# A worked example: setting the lattice parameter c of ZrSiS4 (I4_1/amd) through the pressure

Our question concerns ZrSiS4 (I4_1/amd): for which pressure is its lattice parameter c equal to 7.315 Å, within a tolerance of 0.003 Å? We answer it by calculation, using Quantum ESPRESSO 7.5 with PBEsol. It should be kept in mind that runs are possible at 0, 1, 2 and 4 GPa and at no other settings.

The first run, at 0 GPa, gives 7.341 Å.

The value so far is too high. We know that pressure usually shortens the lattice parameters, so the next setting to try is 1 GPa. It gives 7.328 Å.

A straight line through the last two results reaches the target at about 2.0 GPa. The nearest available setting is 2 GPa, which gives 7.315 Å.

This is within the tolerance of the target, so the search ends here after three runs.